Effective hole mass of Al3Ga5Se8 (P3m1) as a function of biaxial strain in the (0001) plane

Calculations with PBE+D3(BJ) in the unnamed plane-wave code are used to find the biaxial strain in the (0001) plane at which the effective hole mass of Al3Ga5Se8 (P3m1) comes to 0.336 mₑ, allowing a deviation of 0.005 mₑ. Only the settings -2, -1, 0, +1 and +2 % are accessible to calculation.

Starting at 0 %, one obtains 0.313 mₑ.

The value falls short of the target. One run alone does not indicate the direction of change, so a further run follows at +1 %, giving 0.284 mₑ.

According to a straight line through the last two points, the target lies at about -0.8 %. Of the available settings, -1 % is nearest. It yields 0.339 mₑ.

The result is thus close enough to the target, and the search is complete after three runs.